Which of 13 films with (11-20) faces has an ionisation energy of 5.72 eV, within 0.10 eV? The ionisation energy is calculated for one candidate at a time with WC in GPAW 26.7.0. Structures had previously been relaxed with PBE. Earlier calculations give the following band gaps for the candidates.

```
candidate,crystal structure,film,band gap (eV)
GaP(11-20),wurtzite,3.9 Å,1.979
LiTaO3(11-20),R3c,10.4 Å,3.399
GaAlN2(11-20),R3m,9.5 Å,1.973
PbSb2O6(11-20),P-31m,8.1 Å,2.156
Al2InSb2As(11-20),P3m1,8.7 Å,0.862
Li2HfF6(11-20),P-31m,10.1 Å,4.478
Ga3SbAsP(11-20),P3m1,8.2 Å,0.931
GaAuTeS(11-20),R3m,8.5 Å,1.107
GaInBiAs(11-20),R3m,8.9 Å,0.492
B2PN(11-20),R3m,8.7 Å,0.213
AlInBiSb(11-20),R3m,9.2 Å,0.635
LiNbO3(11-20),R3c,10.4 Å,3.104
Zn2SeS(11-20),R3m,7.9 Å,2.076
```

For films with (11-20) faces, earlier results indicate that the ionisation energy mostly rises with the band gap: a larger band gap usually means a higher ionisation energy. This informs the selection.

Calculation begins with Ga3SbAsP(11-20), whose ionisation energy is 4.92 eV.

Too low, so the search turns to a larger band gap, choosing GaAlN2(11-20) (1.973 eV), which gives 5.75 eV.

This crystal is therefore the one sought, and the search ends.